We seek the biaxial strain in the (001) plane at which the density of Fe5Co3 (Im-3m) equals 8.546 g/cm³ to within 0.010 g/cm³. The calculations use PBEsol as implemented in VASP 6.6.1. Runs are limited to -0.8, 0, +0.8 and +1.6 %, and no intermediate settings are available.

At 0 %, the starting point, the result is 8.606 g/cm³. So far the value is too high. It is known that stretching a crystal usually lowers its density. The search therefore moves to +1.6 %, which gives 8.476 g/cm³. From the last two runs, a linear estimate puts the target at roughly +0.74 %. The run at +0.8 %, the nearest available setting, gives 8.540 g/cm³. This agrees with the target of 8.546 g/cm³ within the tolerance, and the search ends after three runs.